# Finding the shear strain between [001] and [110] that gives ZnS (zinc blende) a chosen minimum direct gap

In this example we search for a value of the shear strain between [001] and [110]. At that value, the minimum direct gap of ZnS (zinc blende) should be 2.02 eV, give or take 0.01 eV. We use PBEsol in FLEUR for every run. Keep in mind that only a few settings are available. They are 0, +1.2, +2.4 and +3.6 %.

The first run is at +1.2 %. It gives 2.06 eV. The target is lower than this. With only one run, the direction is unknown. So we also calculate at +2.4 %, which yields 2.02 eV. That is what we wanted. The target of 2.02 eV is reached within the tolerance, and the search ends after two runs.